### Adjusting the share of I replaced by Br to reach a set Poisson's ratio in NaI (rock salt)

At which share of I replaced by Br does the Poisson's ratio of NaI (rock salt) come to 0.263, within 0.001? This was determined from PBEsol calculations performed in Quantum ESPRESSO. Runs are available at 0, 25, 50, 75 and 100 % and at no other settings.

The first calculation, at 75 %, gave 0.267. The result lies above the target. To establish the trend, a second point was calculated at 100 %, giving 0.262.

The result is within the tolerance, and no further runs were needed. In total the search took two runs. Interpolating the results, a value of exactly 0.263 would be expected at approximately 95.0 %.